Target: a maximum gap near the Fermi level of 1.90 eV within 0.08 eV, among 13 point defects in crystals that contain germanium. Each candidate is calculated in turn with PBE in the unnamed plane-wave code. Earlier calculations give the following values of distance to the site's neighbours for the candidates:

```
candidate   crystal structure                      defect  mean distance to neighbours (Å)
ScInSiGeO7                 P1   P-doped, cell of 33 atoms                            2.245
SiGeO4                   Cmmm   F-doped, cell of 24 atoms                            2.031
Si4GeC5                  P3m1  Ga-doped, cell of 40 atoms                            2.008
Mg2SiGeO6                  R3  Ga-doped, cell of 40 atoms                            1.995
Si4Ge5Sn                I-4m2  Al-doped, cell of 30 atoms                            2.486
GeC                  wurtzite  Al-doped, cell of 48 atoms                            2.015
Si3Ge                    P3m1                    5.56% As                            2.449
Si2Ge                      Cm  Ga-doped, cell of 24 atoms                            2.428
Si3Ge3N8                  P-6   O-doped, cell of 42 atoms                            1.900
SiGe                     P2_1   B-doped, cell of 32 atoms                            2.125
Ge3C5                   P-43m  Si-doped, cell of 64 atoms                            1.896
Si7GeC8                   R3m                     12.5% N                            1.934
MgGeSnO5                 Amm2   N-doped, cell of 48 atoms                            2.050
```

For point defects in crystals that contain germanium, earlier results link a larger distance to the site's neighbours mostly to a smaller maximum gap near the Fermi level. The search uses this to choose candidates.

1. First candidate: Al-doped GeC, giving 2.35 eV.
2. This is too high, so a crystal with a larger distance to the site's neighbours comes next: B-doped SiGe, with 2.125 Å. It gives 0.43 eV.
3. By a straight line through the last two results, the target lies at a distance to the site's neighbours of about 2.041 Å. N-doped MgGeSnO5 (2.050 Å) is nearest and yields 1.22 eV.
4. The result is too low, so F-doped SiGeO4 follows, with a smaller distance to the site's neighbours of 2.031 Å. It yields 1.84 eV.

With the result inside the tolerance of the target, this crystal is the one sought. The search took four runs.